The task is to find the biaxial strain in the (001) plane giving AlNi (CsCl type) a maximum zone-centre phonon frequency without LO shift of 273.45 cm⁻¹, to within 0.50 cm⁻¹. Runs are done with MACE-MPA-0 in MACE 0.3.16. At present, runs can be done only at -1, -0.5, 0, +0.5 and +1 %.

We start at −1 % and obtain 280.36 cm⁻¹. Since the first run, at an extreme setting, came out too high, settings on only one side are left. Next: −0.5 %, giving 277.88 cm⁻¹.

A straight line through the last two runs reaches the target at about +0.39 %. The nearest available setting, +0.5 %, gives 273.11 cm⁻¹. This is close enough to the target, and the search ends after three runs.